Finding the thickness of a film with (100) faces that gave Si3GeC2 (Imm2) a set surface energy

Task: find the thickness of a film with (100) faces at which the surface energy of Si3GeC2 (Imm2) reached 1.607 J/m², within 0.001 J/m². Calculations were run with PBEsol in GPAW 26.7.0. Runs were possible only at 4.8, 6.4, 8 and 9.6 Å.

A first calculation at 4.8 Å gave 1.822 J/m². The first run had used a setting at one end of the range, and its result was too high. Only settings on one side were left, so 6.4 Å came next. It gave 1.609 J/m². The change went toward the target but did not reach it. A run further on, at 8 Å, gave 1.607 J/m². This result was close enough to the target of 1.607 J/m², within the tolerance, and the search was finished.